Which of the point defects in crystals that contain nitrogen meets a target change in volume per atom

We look for the crystal among 10 point defects in crystals that contain nitrogen whose change in volume per atom is 10.096 %, within 0.600 %, and calculate the change in volume per atom of one candidate at a time with PBE in CP2K 2026.2. Previous calculations fix the distance to the site's neighbours of every candidate. The table below gathers these results.

\begin{tabular}{lrrr}
\hline
candidate & crystal structure & defect & mean distance to neighbours (Å) \\
\hline
Ta3Cr3W2N4 & P4mm & 25\% C & 2.184 \\
TaWN2 & P-6m2 & 25\% O & 2.442 \\
Ga2AsN & R3m & 25\% Te & 2.604 \\
Si3Ge3N8 & P-6 & O-doped, cell of 28 atoms & 1.830 \\
Ta2NbN3 & P-6m2 & S-doped, cell of 24 atoms & 2.350 \\
Hf3NbN4 & Pm-3m & 16.7\% Zr & 2.293 \\
Zr2N & P4\_2/mnm & Hf-doped, cell of 24 atoms & 2.234 \\
AlGaPN & P3m1 & 25\% Pb & 2.566 \\
WMoN2 & P6\_3/mmc & 25\% O & 2.401 \\
HfTi4N5 & R-3m & 20\% S & 2.582 \\
\hline
\end{tabular}

The choice follows a trend from earlier results for point defects in crystals that contain nitrogen: those with a larger distance to the site's neighbours mostly have a larger change in volume per atom.

A calculation for S-doped Ta2NbN3, the first candidate, yields 3.601 %.

Too low, so we pick a crystal with a larger distance to the site's neighbours. The choice is HfTi4N5 with 20% S, at 2.582 Å, which gives 10.502 %.

This meets the target of 10.096 %, so this crystal is the one sought.